# Finding the biaxial strain in the (100) plane for a target volume per atom in SnSiO4 (P2_1)

The question is at which biaxial strain in the (100) plane the volume per atom of SnSiO4 (P2_1) reaches 18.023 Å³, within 0.060 Å³. Calculations with PBE in Quantum ESPRESSO answer it. Calculations are available only at -2, -1, 0, +1 and +2 %.

At 0 %, the first run gives 18.637 Å³. The current value is too high. From physics, stretching a crystal usually gives it more volume. The search therefore moves to -1 %. This run gives 18.323 Å³. A straight line through the last two runs reaches the target at about -2.0 %. The nearest available setting is -2 %. It gives 18.038 Å³. This value is close enough to 18.023 Å³. The search ends after three runs.